We seek the biaxial strain in the (0001) plane at which the maximum atomic spin moment of BiFeO3 (R3c) reaches 2.745 μB within 0.006 μB, using calculations with WC in GPAW 26.7.0. Before the calculations, each structure was relaxed with PBEsol. The accessible settings are limited to -1, -0.5, 0, +0.5 and +1 %.

We start at -0.5 %, which gives 2.702 μB. The result is below the target. To find the direction, a second run is made at +0.5 %, which gives 2.763 μB.

A straight line through the last two runs reaches the target at about +0.20 %. The nearest available setting, 0 %, gives 2.731 μB. No setting meets the tolerance. The target 2.745 μB lies between the results for the neighbouring settings 0 % and +0.5 %, and neither is close enough. The closest is 0 %, with 2.731 μB. Linear interpolation reaches the target at about +0.22 %.